From 17 crystals of four elements, a crystal is to be identified whose transverse speed of sound is 1.858 km/s, within 0.100 km/s. The transverse speed of sound is obtained one candidate at a time from MACE-MPA-0 calculations in MACE. The candidates are listed below together with their known mean atomic mass.

| candidate | structure | mean atomic mass (u) |
|---|---|---|
| Na3Bi2PS6 | P-3m1 | 59 |
| AlIn5As2P4 | Cm | 73 |
| AlIn2As2P | Cm | 73 |
| In2Ag8AuSb | Amm2 | 118 |
| HfTi2WO8 | Imm2 | 49 |
| MgZnCd2O4 | Pm | 47 |
| LaTiAl2O6 | P-3m1 | 34 |
| CoBiSO2 | P4mm | 66 |
| Mg6TeSe3S2 | P3m1 | 48 |
| Ti4CrAlN2 | P-6m2 | 37 |
| FeNi2TeO6 | R3 | 40 |
| Al2GaSbP2 | P3m1 | 51 |
| Zn2HgSeS2 | P3m1 | 79 |
| Ni2Pd4GeSn2 | Pm | 95 |
| Hg6TeSe2S3 | P3m1 | 132 |
| ZrNbCN | P4/mmm | 53 |
| Al5GaAs3N3 | P3m1 | 39 |

The choice is guided by earlier results for crystals of four elements: where the mean atomic mass is higher, the transverse speed of sound mostly takes a smaller value.

For Mg6TeSe3S2, the first candidate, the calculation gives 2.371 km/s. The value is too high. Taking CoBiSO2 next, whose mean atomic mass is 66 u and thus higher, gives 1.945 km/s. This lies within the tolerance, and the crystal is accordingly the one sought.